Screening crystals that contain indium by Debye temperature

Among 12 crystals that contain indium, which one has a Debye temperature of 332.0 K, to within 9.0 K? Each candidate is calculated in turn with SevenNet-l3i5, using SevenNet 0.13.0. From previous calculations we already know the mean nearest-neighbour distance of each candidate. These values are collected in the following table.

| candidate | structure | mean nearest-neighbour distance (Å) |
|---|---|---|
| Al5InSb2As4 | C222 | 2.5564 |
| AlGa2InSbAs3 | Cm | 2.5347 |
| In2CdGeO6 | P-6m2 | 2.0155 |
| In4As3P | P-43m | 2.6323 |
| ZnIn4CdO8 | F-43m | 2.1587 |
| In2CO | R-3m | 2.3801 |
| AlInCu2O4 | P-3m1 | 1.9122 |
| AlInO3 | R-3c | 1.9626 |
| LiInSe2 | P-4m2 | 2.5854 |
| In2CdSnO6 | P-6m2 | 2.0981 |
| LuTa2InO8 | P2 | 1.9827 |
| YInN2 | R-3m | 2.3901 |

For crystals that contain indium, previous calculations suggest that as the mean nearest-neighbour distance rises, the Debye temperature tends to fall. We choose the next candidate on that basis.

For YInN2, the first candidate, the calculated Debye temperature is 457.4 K.

Too high. A larger mean nearest-neighbour distance should help, so In4As3P is next, with a mean nearest-neighbour distance of 2.6323 Å. It gives 233.8 K.

From a straight line through the two most recent results, we need a mean nearest-neighbour distance of about 2.5259 Å. AlGa2InSbAs3, with 2.5347 Å, is the closest of the remaining candidates and gives 249.1 K.

After three runs, the search stops without a match. Judging by the results so far and the rule that guided the search, the crystal we want should have a mean nearest-neighbour distance between 2.3901 Å and 2.5347 Å, but none of the untried candidates falls in that range. The closest result was that of AlGa2InSbAs3, at 249.1 K.